**Search over strain along [0001] under uniaxial stress for a target density in Ga3InAsN3 (P3m1)**

We have been determining, by calculation with PBEsol in Quantum ESPRESSO 7.5, which strain along [0001] under uniaxial stress gives Ga3InAsN3 (P3m1) a density of 6.19 g/cm³ to within 0.01 g/cm³. Our runs are restricted to -1.2, 0, +1.2 and +2.4 %, which means any answer must come from among these points.

We began at 0 % and obtained 6.15 g/cm³. Since stretching a crystal usually lowers its density, and the value found so far was too low, the search shifted to -1.2 %, where the result was 6.18 g/cm³. Since this is within the tolerance, the search was complete.